The task is to find which of 13 crystals of space group P-6 has an elastic constant C11 of 451 GPa, within 10 GPa. The elastic constant C11 is calculated with PET-OMat-S in UPET, one candidate at a time.

Previous calculations provide the mean nearest-neighbour distance for all candidates. They are shown in the table that follows.

```
candidate   mean nearest-neighbour distance (Å)
CdW6SnSe6                                 2.733
Ca3Au3Sb2P                                2.828
Zr6SiSnB                                  2.713
ZrHf2W3N6                                 2.078
Pt6Si2Ge                                  2.464
HfMoN2                                    2.101
HfWN2                                     2.077
Ru6SiGe2                                  2.434
TiPt6Si2                                  2.518
HfNbN2                                    2.145
Ti6FeTeS                                  2.508
VMo2N3                                    2.017
Pt6Si2Pb                                  2.532
```

In earlier results for crystals of space group P-6, the crystals whose mean nearest-neighbour distance is larger mostly have an elastic constant C11 that is lower. This trend guides the choice.

For TiPt6Si2, the first candidate, the calculation gives an elastic constant C11 of 262 GPa. The result lies below the target. We therefore turn to a crystal with a smaller mean nearest-neighbour distance, namely HfNbN2 (2.145 Å), and obtain 419 GPa. Joining the last two results by a straight line, we expect the target at a mean nearest-neighbour distance of about 2.069 Å. Among those left, HfWN2 (2.077 Å) is nearest and gives 455 GPa. Since the result is within the tolerance, the search has found its crystal.